Biaxial strain in the (001) plane as a route to a target volume per atom in CdPb3S4 (Pmmm)

Calculations with PBE in GPAW serve to find the biaxial strain in the (001) plane that brings the volume per atom of CdPb3S4 (Pmmm) to 26.06 Å³, to within 0.05 Å³. Calculations are available only at -1, 0, +1 and +2 %, so the answer must be chosen from these settings.

Starting at +1 % gives 25.75 Å³. Because stretching a crystal usually gives it more volume, a value that is too low calls for a move to +2 %. That setting gives 26.07 Å³. The target is reached at +2 %, where the value is 26.07 Å³. In all, two runs were needed.